This page records a search among 11 films that contain fluorine for an ionisation energy of 9.70 eV (tolerance 0.20 eV). Calculations were done one by one with HSE06 in VASP 6.6.1. I used structures that had already been relaxed with PBEsol.

For each candidate, the band gap from earlier calculations is as follows.

| candidate | crystal structure | film | band gap (eV) |
|---|---|---|---|
| CsHF2(100) | – | 9 Å, F at the surface | 8.11 |
| Ca6Zn4S5F10(11-20) | – | 10 Å, Zn at the surface | 3.82 |
| CaF2(111) | fluorite | 15.7 Å | 8.59 |
| KLuF4(11-20) | R-3m | 5.9 Å | 8.30 |
| SrF2(110) | fluorite | 14.3 Å | 7.12 |
| CsSO2F(010) | Pnma | 12.6 Å | 5.86 |
| Sr2Zn2SbAsF2(100) | – | 8 Å, Sb at the surface | 1.12 |
| Ca6Pb4S5F10(11-20) | – | 10 Å, Pb at the surface | 3.14 |
| Sr2Ca2H7F(010) | – | 14 Å, F at the surface | 3.46 |
| BaCdAsF(100) | P4/nmm | 8.8 Å | 1.62 |
| Li4NF(001) | I4_1/a | 4.9 Å | 1.51 |

For films that contain fluorine, earlier results point to a pattern: a larger band gap usually comes with a higher ionisation energy. That is what I went by here.

1. The first candidate is Ca6Pb4S5F10(11-20), and its ionisation energy comes out as 5.47 eV.
2. Since the result is below the target, I picked CsHF2(100), with a larger band gap of 8.11 eV. Its result is 9.05 eV.
3. Too low. I moved to CaF2(111), whose band gap is larger at 8.59 eV, and got 9.67 eV.

That matches the target of 9.70 eV within the tolerance, so this crystal is the one, found after three runs.